### The minimum direct gap of crystals that contain selenium: a search for a target value

Out of 9 crystals that contain selenium, we look for a crystal whose minimum direct gap comes to 1.530 eV, allowing 0.040 eV. Its minimum direct gap is computed candidate by candidate with PBE in the unnamed plane-wave code. From earlier calculations, we know the formation energy of each candidate. The values are collected in the table below.

\begin{tabular}{lr}
\hline
candidate & formation energy (eV/atom) \\
\hline
K2HgSiSe4 (I-4) & -0.7651 \\
Cd6TeSe2S3 (P31m) & -0.5949 \\
Zn3Cd3TeSe3S2 (P31m) & -0.6207 \\
MgZnSe2 (P3m1) & -0.9668 \\
KIn2AgSe4 (I-4) & -0.6059 \\
Zn7HgSe2S6 (Cm) & -0.6930 \\
CdHgPb3Se5 (Imm2) & -0.3741 \\
Ba2H3Se6N (P-62m) & -0.4901 \\
ZnSn2Te2Se (P3m1) & -0.2869 \\
\hline
\end{tabular}

For crystals that contain selenium, earlier results suggest that the formation energy and the minimum direct gap tend to move in opposite directions: a higher formation energy mostly comes with a smaller minimum direct gap. This guides the choice of candidates.

We start with ZnSn2Te2Se, for which the calculation gives 0.730 eV. Because the last value is too low, the next candidate should have a lower formation energy. Zn7HgSe2S6, at -0.6930 eV/atom, is chosen and yields 1.177 eV. Since the value lies below the target, we turn to a crystal with a lower formation energy, namely MgZnSe2 with -0.9668 eV/atom, and obtain 1.555 eV. This crystal is therefore the one the search was looking for.